To find the share of Mo replaced by Nb at which the volume per atom of Mo (bcc) comes to 16.59 Å³ (within 0.10 Å³), I did a series of PBEsol calculations with VASP 6.6.1. Runs are possible at 0, 25, 50, 75 and 100 % and at no setting in between.

Starting at 0 %, the calculation gave 15.36 Å³. After the first result came back too low at an end of the range, the search could only go one way. 50 % was next in line and returned 16.29 Å³. A straight line through the last two runs reaches the target at about 66 %. The nearest setting available is 75 %, which gave 16.79 Å³. Neither of the adjacent settings 50 % and 75 % gets within the tolerance, although 16.59 Å³ lies between what they give. The best of them is 75 %, with 16.79 Å³. By linear interpolation the target would be reached at about 65 %, which is not one of the available settings.